# Selection from crystals of space group R-3m by volume per atom

Calculations with PET-OMat-S in UPET 0.3.1 were used to find, among 11 crystals of space group R-3m, one whose volume per atom is 15.2 Å³, within 0.6 Å³. One candidate was calculated at a time.

The candidates are listed below together with their mean atomic mass, known from before.

<table>
<tr><th>candidate</th><th>mean atomic mass (u)</th></tr>
<tr><td>VAgP2</td><td>55</td></tr>
<tr><td>Li2Mn3CuO8</td><td>26</td></tr>
<tr><td>Mg3Cd2O5</td><td>38</td></tr>
<tr><td>YTlSe2</td><td>113</td></tr>
<tr><td>MgNiO2</td><td>29</td></tr>
<tr><td>NaYbS2</td><td>65</td></tr>
<tr><td>CoCuSi4</td><td>39</td></tr>
<tr><td>TiTa2C2</td><td>87</td></tr>
<tr><td>Si4Ge</td><td>37</td></tr>
<tr><td>LiY3Cd2Pd2</td><td>89</td></tr>
<tr><td>Fe6CoPt</td><td>74</td></tr>
</table>

For crystals of space group R-3m, a higher mean atomic mass has been found in earlier results to go mostly with a larger volume per atom. The choice was guided by this. First, LiY3Cd2Pd2 was calculated, with a result of 24.1 Å³. The result exceeded the target, and VAgP2, whose mean atomic mass was 55 u, was chosen for its lower mean atomic mass. It gave 15.5 Å³. The tolerance is met, so this is the crystal that was being looked for.